# Tuning the density of Ba3ZrTi2O9 (Cmm2) by pressure

We looked for the pressure at which Ba3ZrTi2O9 (Cmm2) has a density of 5.95 g/cm³, to within 0.02 g/cm³, using PET-OMat-S in UPET. Calculations could be set up at 0, 2.5, 5, 7.5 and 10 GPa and at no other settings.

Starting at 0 GPa, we obtained 5.85 g/cm³. Because pressure raises the density and the last result was too low, the next setting followed directly: 2.5 GPa. Its run gave 5.96 g/cm³. That result met the target of 5.95 g/cm³, and no further runs were made. Exactly 5.95 g/cm³ would lie at about 2.27 GPa, interpolated between the runs.